# Searching among crystals that contain zinc for a target volume per atom

The task is to find, among 11 crystals that contain zinc, a crystal whose volume per atom is 9.120 Å³, within 0.100 Å³. Each candidate is calculated in turn with rigid-ion Morse as implemented in LAMMPS. The mean atomic mass of each candidate is already known and is listed below.

| candidate | structure | mean atomic mass (u) |
|---|---|---|
| Ca2Zn3O5 | R3m | 35.63 |
| CaZnO2 | R-3m | 34.36 |
| MnZn2O3 | Imm2 | 38.95 |
| MnZnO2 | P3m1 | 38.08 |
| Mg3ZnSn2O8 | R-3m | 35.98 |
| MgZn3O4 | I-42m | 35.56 |
| MgZnO2 | R3m | 30.42 |
| Li6ZnO4 | P4_2/nmc | 15.55 |
| MgZn4O5 | I4/mmm | 36.58 |
| MgZnSi2O6 | C2/c | 24.18 |
| Mg3Zn2O5 | C2/m | 28.37 |

The choice of the next candidate follows a tendency seen in earlier results for crystals that contain zinc, where a higher mean atomic mass mostly goes with a larger volume per atom.

For Ca2Zn3O5, the first candidate, the volume per atom comes out as 14.173 Å³. The result lies above the target. Moving to a lower mean atomic mass, we calculate Li6ZnO4 (mean atomic mass 15.55 u) and find 9.072 Å³. This value agrees with the target of 9.120 Å³ within the tolerance, so this crystal is the one looked for.